What biaxial strain in the (100) plane brings the density of ErNi2Si2 (I4/mmm) to 7.73 g/cm³? We accept anything within 0.01 g/cm³ and find it with CHGNet 0.3.0 calculations in the chgnet package. The settings we can run are -1.5, 0, +1.5 and +3 %, and those are the only ones available to us.

A first run at +3 % gives 7.54 g/cm³. Here the physics tells us where to go: stretching a crystal usually lowers its density. Our value is too low, so we step to 0 % and get 7.69 g/cm³.

If we draw a straight line through the last two points, it hits the target near -0.8 %. So we run at -1.5 %, the closest available setting, and get 7.76 g/cm³. The target lies between the results for -1.5 % and 0 %, which are neighbouring settings, but neither result is within the tolerance. The closest is -1.5 %, with 7.76 g/cm³. A straight line between the two results reaches 7.73 g/cm³ at about -0.9 %.